In this section I look among 11 crystals of space group I-4m2 that contain tellurium for one whose maximum zone-centre phonon frequency without LO shift is 176.20 cm⁻¹, to within 5.00 cm⁻¹. Each candidate was calculated in turn with SevenNet-0, using SevenNet 0.13.0. I list here the mean atomic mass of the candidates, a quantity already available for all of them.

| candidate | mean atomic mass (u) |
|---|---|
| Sc2GeTe2S2 | 68.84 |
| ScGeSbTe2Se2 | 93.21 |
| Sc2TeSe2 | 75.09 |
| Mg3Te2Se | 67.85 |
| GeBi2Te4 | 143.00 |
| Zn3Te2Se | 88.39 |
| Cd5TeSe2S2 | 91.17 |
| Ga2PbTe4 | 122.44 |
| Sc2GeTe4 | 96.13 |
| Zn3TeS2 | 64.64 |
| YGeSbTe4 | 113.39 |

Earlier results for crystals of space group I-4m2 that contain tellurium show that those with a higher mean atomic mass mostly have a lower maximum zone-centre phonon frequency without LO shift. I use this to guide the choice of the next candidate.

The first candidate is Mg3Te2Se, with a maximum zone-centre phonon frequency without LO shift of 273.41 cm⁻¹. The result is above the target. Moving to a higher mean atomic mass, I took YGeSbTe4, at 113.39 u, which gives 147.58 cm⁻¹. From the last two results, a linear estimate gives a mean atomic mass of about 103.03 u for the target. The candidate left with the closest mean atomic mass is Sc2GeTe4 (96.13 u), and it gives 174.75 cm⁻¹. I stop here, since this crystal meets the target of 176.20 cm⁻¹.